At what biaxial strain in the (001) plane is the volume per atom of TiSi3O8 (P2/m) equal to 8.711 Å³, within 0.006 Å³? SevenNet-0 calculations in SevenNet give the answer. Runs are possible only at the following settings: 0, +0.5, +1 and +1.5 %.

The first run, at 0 %, gives 8.664 Å³.

The value so far is too low. Since stretching a crystal usually gives it more volume, the next setting is +1 %. It gives 8.749 Å³.

By a straight line through the last two points, the target lies at about +0.55 %. +0.5 % is the nearest setting and gives 8.707 Å³.

This meets the target of 8.711 Å³ within the tolerance, and the search ends after three runs.

The table gives every run from this text in the order it was made.

```
strain (%)  volume per atom (Å³)
0                          8.664
1                          8.749
0.5                        8.707
```